# The effective electron mass of crystals of space group Cm: finding a match to a target

Among 9 crystals of space group Cm, one with an effective electron mass of 1.818 mₑ, within 0.020 mₑ, is sought. Candidates are calculated one at a time with r2SCAN in VASP. For each candidate, the band gap is known from earlier calculations:

| candidate | band gap (eV) |
|---|---|
| Ta4Nb2O15 | 3.2 |
| AlGa3As3P | 1.4 |
| Hf2Pt2SeS7 | 0.8 |
| Zn2CdHgTe4 | 0.8 |
| BaSrAs2O6 | 1.6 |
| Zn2Cd3Se2S3 | 1.5 |
| AlGaIn3As3P2 | 0.9 |
| Hf2GeSnO8 | 3.2 |
| CsGeBrCl2 | 1.7 |

In earlier results for crystals of space group Cm, band gap and effective electron mass mostly rise together, a larger band gap coming with a larger effective electron mass. The next candidate is chosen accordingly.

The first candidate is CsGeBrCl2, with an effective electron mass of 0.234 mₑ. That is too low, so a crystal with a larger band gap comes next: Ta4Nb2O15, with 3.2 eV. It gives 1.811 mₑ. That meets the target of 1.818 mₑ, and the search stops after two runs.